## Locating the pressure at which InP (wurtzite) reached the desired maximum zone-centre phonon frequency without LO shift

In this section, the pressure was sought at which the maximum zone-centre phonon frequency without LO shift of InP (wurtzite) reached 335.38 cm⁻¹ to within 0.50 cm⁻¹. The runs were made with PBEsol in GPAW. No settings other than 0, 0.5, 1 and 1.5 GPa could be used for the runs.

A first run was made at 0.5 GPa. It gave 331.88 cm⁻¹.

The value was too low. Since one run alone did not indicate the direction, a second one followed at 1.5 GPa, giving 338.25 cm⁻¹.

By a linear estimate through the last two points, the target lay at about 1.05 GPa. At 1 GPa, the nearest setting that could be used, the result was 335.12 cm⁻¹.

This lay within the tolerance of the target, and the search ended there after three runs.

The entries in the table below follow the sequence in which the calculations were performed.

| pressure (GPa) | max. phonon at Γ, no LO shift (cm⁻¹) |
|---|---|
| 0.5 | 331.88 |
| 1.5 | 338.25 |
| 1 | 335.12 |